# Matching a target formation energy within crystals of space group C2

Using r2SCAN in the unnamed code, we compute the formation energy of 13 crystals of space group C2 one by one until a candidate reaches −2.40 eV/atom within 0.10 eV/atom.

Earlier calculations provide the volume per atom of each candidate, listed in the following table.

\begin{tabular}{lr}
\hline
candidate & volume per atom (Å³) \\
\hline
MgGa2Te2Se2 & 29.11 \\
ScInSi2O7 & 11.76 \\
ScPSe2S2 & 25.21 \\
ZnSi2SnO7 & 11.29 \\
GaAg2BSe2S2 & 20.28 \\
Li4HfCO6 & 10.76 \\
Cd2Ge2AsP3 & 23.12 \\
LaScSi2O7 & 12.75 \\
Y2Sc3AlN6 & 12.12 \\
Ti2SiGeO8 & 20.19 \\
GaPSe2S2 & 24.87 \\
Al3Ga2InSb4P2 & 26.86 \\
Ag5Sn & 18.24 \\
\hline
\end{tabular}

Earlier results for crystals of space group C2 show that those with a larger volume per atom mostly have a higher formation energy, and this guides the choice of candidates.

The first candidate is GaPSe2S2, whose formation energy comes out at −0.45 eV/atom. To bring the value down, we move to Y2Sc3AlN6, which has a smaller volume per atom (12.12 Å³). Its result is −1.85 eV/atom. The result lies above the target, which points to Li4HfCO6 with its smaller volume per atom of 10.76 Å³. It yields −2.36 eV/atom. The value matches the target of −2.40 eV/atom within the tolerance, so this crystal ends the search after three runs.